## Screening point defects in crystals that contain nitrogen by defect formation energy

Goal: among 13 point defects in crystals that contain nitrogen, find one whose defect formation energy is 3.237 eV within 0.300 eV. Method: PBEsol calculations in VASP, one candidate after another.

The following table gives the outward shift of the neighbours of the candidates, taken from earlier calculations.

\begin{tabular}{lrrr}
\hline
candidate & crystal structure & defect & mean outward shift of neighbours (Å) \\
\hline
AlBSbN & R3m & Sb vacancy, cell of 27 atoms & -0.56 \\
ZrHfTiN3 & P3m1 & Zr-on-Ti antisite, cell of 24 atoms & 0.05 \\
YSc3InN5 & Cm & N vacancy (next to 4 Sc and 2 Y), cell of 29 atoms & 0.09 \\
Zr4N3 & R3m & N vacancy (site 1 of 3), cell of 27 atoms & 0.05 \\
ScAlN2 & P4/mmm & Al vacancy, cell of 31 atoms & 0.21 \\
ScGaInN3 & Imm2 & Ga vacancy, −2.4\% biaxial strain in the (001) plane, cell of 29 atoms & 0.37 \\
Zr2HfN3 & Cmcm & N vacancy (next to 3 Hf and 3 Zr), cell of 23 atoms & 0.05 \\
SiGe5N8 & Pm & Si-on-Ge antisite (site 2 of 5), cell of 28 atoms & -0.08 \\
Li12WMoN8 & P-4m2 & Li vacancy (site 1 of 4), cell of 43 atoms & 0.10 \\
Ta3WN4 & P-6m2 & Ta vacancy (site 1 of 2), cell of 31 atoms & 0.06 \\
TaNbVN3 & P3m1 & Nb-on-V antisite, cell of 24 atoms & 0.04 \\
AlGaPN & Pmm2 & P-on-N antisite, cell of 32 atoms & 0.33 \\
Si5Ge7N16 & P1 & N vacancy (site 14 of 16), cell of 27 atoms & -0.08 \\
\hline
\end{tabular}

The choice is guided by earlier results for point defects in crystals that contain nitrogen. In these, the crystals with a larger outward shift of the neighbours mostly also have a higher defect formation energy. Starting with the Al vacancy in ScAlN2, we obtain 6.267 eV. This is too high, so the next candidate should have a smaller outward shift of the neighbours. We take the Si-on-Ge antisite in SiGe5N8, whose outward shift of the neighbours is -0.08 Å. It gives -2.315 eV. Linear estimate: an outward shift of the neighbours of about 0.11 Å. Nearest candidate left: the Li vacancy in Li12WMoN8, with 0.10 Å. Result: 3.292 eV. This matches the target of 3.237 eV within the tolerance, so this crystal is the one we are looking for.